Goal: among 12 crystals of three elements, one with a volume per atom of 13.74 Å³, within 0.40 Å³. Candidates run one by one with PET-OMat-S in UPET 0.3.1.

Mean atomic mass, already known, for each candidate:

```
candidate  structure  mean atomic mass (u)
MgVN2       P6_3/mmc                    26
Cd2TeS          R-3m                    96
AlWMo2          P2/m                   101
ZrTiGe2         Pmmn                    71
Ti3TaC4        P-43m                    47
In2Ag3Au3      P-6m2                   143
Nb8As3P5          Cm                    70
CeB3C3           R3m                    30
Al5CuAg4       P-6m2                    63
Ta7NbC8         C2/m                    91
NiMoSi2       Pmn2_1                    53
NbSiP         P4/nmm                    51
```

Earlier results for crystals of three elements show that those with a higher mean atomic mass mostly have a larger volume per atom. This guides the choice.

The first candidate, NbSiP, gives 15.34 Å³. To bring the result down, Ti3TaC4 was tried, having a lower mean atomic mass of 47 u. It gives 13.51 Å³. This crystal meets the target of 13.74 Å³ within tolerance. Search ends.